For CaTiO3 (I4/mcm), the goal is a volume per atom of 11.326 Å³ within 0.007 Å³, and the strain along [100] under uniaxial stress that gives it is sought through rigid-ion Morse calculations in LAMMPS. Runs are possible at 0, +0.75, +1.5 and +2.25 % only, so the answer has to be one of these settings.

The search begins at 0 %, with a result of 11.283 Å³. The value so far is too low. Since stretching a crystal usually gives it more volume, the next setting is +0.75 %, which gives 11.326 Å³. This meets the target of 11.326 Å³: at +0.75 %, the value is 11.326 Å³, after two runs.